The question is which of 11 crystals that contain aluminium reaches a Young's modulus of 296.0 GPa within 10.0 GPa. Each candidate gets its own MACE-MPA-0 calculation in MACE. For reference, here is the formation energy of every candidate from earlier calculations.

| candidate | formation energy (eV/atom) |
|---|---|
| Al6CoRh3Ru2 (Pmmm) | -0.892 |
| Al6Ni2PtRh2Ir (I4mm) | -0.888 |
| Ta2Al3Co (R-3m) | -0.414 |
| AlCoGe (Imma) | -0.275 |
| AlGaSe3 (R3c) | -0.578 |
| Al5P3N2 (Imm2) | -0.771 |
| Sc3AlInN5 (R3m) | -1.314 |
| Al5CoNi4 (P4/m) | -0.645 |
| Al2Ga3InSb6 (P3m1) | -0.148 |
| ScAlGa2N4 (R3m) | -0.777 |
| Al5Cu (R-3c) | 0.001 |

Earlier results for crystals that contain aluminium show that those with a higher formation energy mostly have a lower Young's modulus. I use this to guide the choice.

Starting with Al6CoRh3Ru2, I obtain a Young's modulus of 309.1 GPa. To bring the value down I go to a higher formation energy: ScAlGa2N4 at -0.777 eV/atom gives 296.8 GPa. I stopped here, since this crystal fits the target of 296.0 GPa.